# Screening crystals of space group Imma for a given longitudinal speed of sound

The task is to find, among 15 crystals of space group Imma, a crystal whose longitudinal speed of sound is 2.7 km/s within 0.1 km/s. Calculations with MACE-MPA-0 in MACE 0.3.16 treat one candidate after another.

Known from earlier work, the volume per atom of each candidate is shown below.

| candidate | volume per atom (Å³) |
|---|---|
| TiSnO3 | 12.4 |
| ZnCdSb2O7 | 12.5 |
| ZrVMn | 15.4 |
| HfVMn | 15.2 |
| TiVMn | 13.9 |
| ZrSnSe4 | 28.2 |
| MnFe2Co | 11.6 |
| TaAl4W | 15.5 |
| ScCoPd | 15.7 |
| ThBi | 30.3 |
| AlCoGe | 14.9 |
| MgSi2O4 | 10.9 |
| ScPdIr | 17.2 |
| FePdB2 | 9.2 |
| La2ZrHfO7 | 14.5 |

Among crystals of space group Imma, a larger volume per atom has mostly gone with a lower longitudinal speed of sound in earlier results, and the search uses this.

For MgSi2O4, calculated first, the result is 7.0 km/s.

The result is above the target. We turn to ThBi, whose volume per atom is larger at 30.3 Å³, and obtain 2.7 km/s.

That settles the search: this crystal is the one wanted.